Finding the biaxial strain in the (001) plane that gives AlGaInP3 (Imm2) the band gap we want

Our task is to find the biaxial strain in the (001) plane at which AlGaInP3 (Imm2) has a band gap of 2.07 eV, within 0.02 eV. We shall do this by running GLLB-SC calculations in GPAW. A separate method, PBE, was used to relax the crystal structures before these calculations were run. We are limited to a fixed set of settings here, namely -1.5, 0, +1.5 and +3 %, so no other values can be chosen.

We begin at 0 %, which gives 2.36 eV.
This is above the target. To see which way to move, we need a second run, so we try +3 % and get 2.06 eV.
That falls within the tolerance, and the search is complete.